Locating a target band gap among crystals that contain selenium

For a set of 13 crystals that contain selenium, a candidate with a band gap of 2.827 eV, within 0.090 eV, was sought. The calculations were performed with VASP and PBEsol, one candidate at a time. The following table lists the candidates together with their formation energy, taken from earlier calculations.

| candidate | structure | formation energy (eV/atom) |
|---|---|---|
| CoCuSeO | R3m | -0.3793 |
| MgZn2CdSe4 | Amm2 | -0.7217 |
| Mg8Te3Se4S | R-3m | -1.0762 |
| CaIn2Se4 | Aem2 | -0.8501 |
| Mg5ZnSe6 | P4/mmm | -1.1141 |
| Li2Se | antifluorite | -1.2600 |
| Si3GeP4SeO | P1 | -0.4441 |
| MgGa2Se2S2 | C2 | -0.8366 |
| GeSn2Se4 | C2/m | -0.3136 |
| Cd4Te3Se | P-43m | -0.4139 |
| MgHgSe2 | P-6m2 | -0.6103 |
| PdPtSe4 | P2/m | -0.3721 |
| Mg6Te5Se | P31m | -0.8844 |

Among crystals that contain selenium, a higher formation energy has been found in earlier results to go mostly with a smaller band gap, and the selection was guided accordingly.

The first candidate was Cd4Te3Se, for which a band gap of 0.504 eV was obtained.

As the value was too low, Li2Se was taken next because of its lower formation energy of -1.2600 eV/atom. A value of 2.808 eV was obtained.

This crystal is therefore the one that was sought, and the search was ended.